# Which of the crystals that contain hafnium meets a target Debye temperature

Among 12 crystals that contain hafnium, one with a Debye temperature of 443.3 K within 6.0 K is the goal. We compute the Debye temperature candidate by candidate with SevenNet-0+D3(BJ) in SevenNet 0.13.0. For every candidate, the mean atomic mass is available beforehand and appears in the table below.

| candidate | structure | mean atomic mass (u) |
|---|---|---|
| HfGeO4 | Pc | 52.5 |
| Ba3HfSn2O9 | P4/mmm | 64.8 |
| Y4HfGe3O14 | R-3m | 44.4 |
| Hf4SN4O | Cm | 81.8 |
| HfSnPb2O6 | C2/m | 80.8 |
| Sr2HfSnO6 | C2/m | 56.8 |
| BaHfSO2 | P4/mmm | 76.0 |
| KLaHf2O6 | Pmm2 | 63.1 |
| Mg2HfGeO6 | R3 | 39.6 |
| HfTi2VO8 | Cm | 37.8 |
| HfSiN2O | Cc | 50.1 |
| Ba2Hf2S3O3 | Fmmm | 77.6 |

Earlier results for crystals that contain hafnium show that those with a higher mean atomic mass mostly have a lower Debye temperature, and this guides the choice of the next candidate.

A calculation for HfGeO4, the first candidate, yields 480.1 K. Since the value is too high, the search moves to Sr2HfSnO6, whose mean atomic mass is higher at 56.8 u. Its result is 445.2 K. With this result, the search has found the crystal it looks for.